**Finding the biaxial strain in the (10-10) plane that gives NaZr2BiO6 (R3) a chosen density**

The task here is to find the biaxial strain in the (10-10) plane that brings the density of NaZr2BiO6 (R3) to 6.25 g/cm³, with a tolerance of 0.01 g/cm³. The answer comes from calculations with MACE-MPA-0+D3(BJ) using MACE 0.3.16. Calculations are available only at the following settings: -2, -1, 0, +1 and +2 %.

Our starting point is 0 %, which gives 6.10 g/cm³.

The value so far is too low. Since stretching a crystal usually lowers its density, the next setting should lie on the side this indicates, so we try -1 %. It gives 6.18 g/cm³.

A straight line through the last two runs reaches the target at about -1.9 %. The nearest available setting is -2 %, which gives 6.25 g/cm³.

This lies close enough to the target, and we stop here.